The task is to find, among 13 films with (100) faces, a crystal with a minimum direct gap of 1.479 eV within 0.100 eV. We calculate one candidate after another with r2SCAN, using the unnamed plane-wave code.

From earlier calculations, I already know the mean nearest-neighbour distance of every candidate:

```
candidate         crystal structure    film  mean nearest-neighbour distance (Å)
SiGeN2O(100)                   P2_1   9.5 Å                                 1.67
Zn2GeSnAs4(100)                 I-4  11.5 Å                                 2.45
Pb3O4(100)                     Pbam   6.8 Å                                 2.21
GaAlN2(100)                   P-4m2  14.1 Å                                 1.88
LaTaSiGeO8(100)               I-4m2   3.5 Å                                 1.76
Sr5TeSe4(100)                  I4/m   9.9 Å                                 3.04
Sc2O3(100)                     C2/m  16.9 Å                                 2.04
Li2GeO3(100)                 Cmc2_1  14.5 Å                                 1.79
PbSbS2Br(100)                  C2/m  13.7 Å                                 2.66
LaTaO4(100)                   I-4m2  10.0 Å                                 2.01
BaCdPF(100)                  P4/nmm   8.7 Å                                 2.57
SrCu2SiS4(100)                I-42m  12.3 Å                                 2.28
BaSrCa2Sb2O(100)               I4mm   4.8 Å                                 2.71
```

For films with (100) faces, earlier results link a larger mean nearest-neighbour distance to a smaller minimum direct gap in most cases, and this guides the choice.

The first candidate is Li2GeO3(100), and its minimum direct gap is 4.525 eV.

Since the last value is too high, the next candidate is BaSrCa2Sb2O(100), with a larger mean nearest-neighbour distance of 2.71 Å. We obtain 0.964 eV.

The last two results suggest, by a straight line, a mean nearest-neighbour distance of about 2.58 Å for the target. Among the candidates left, BaCdPF(100) (2.57 Å) is nearest, and its result is 1.448 eV.

The search stops here, after three runs, because this crystal meets the target closely enough.